Question: which biaxial strain in the (0001) plane brings the maximum zone-centre phonon frequency without LO shift of GaInP2 (P3m1) to 334.2 cm⁻¹, within 0.7 cm⁻¹? We use GFN1-xTB calculations in tblite to find out. Only the settings -1.6, -0.8, 0, +0.8 and +1.6 % can be used for the runs.

We start at 0 %. The result is 341.0 cm⁻¹. The value is too high. We do not yet know the direction. A second run at −1.6 % gives 349.5 cm⁻¹.

From the last two runs, a straight line points to about +1.28 %. We use +1.6 %, the nearest available setting. The result is 332.7 cm⁻¹. The target lies between the results at 0 % and +1.6 %. So we try +0.8 %, which lies between them. The result is 336.4 cm⁻¹. We stop here. The target of 334.2 cm⁻¹ lies between the values from +0.8 % and +1.6 %, and no setting lies between them. Both values are outside the tolerance. +1.6 % comes closest with 332.7 cm⁻¹. Interpolation gives an estimate of about +1.28 %.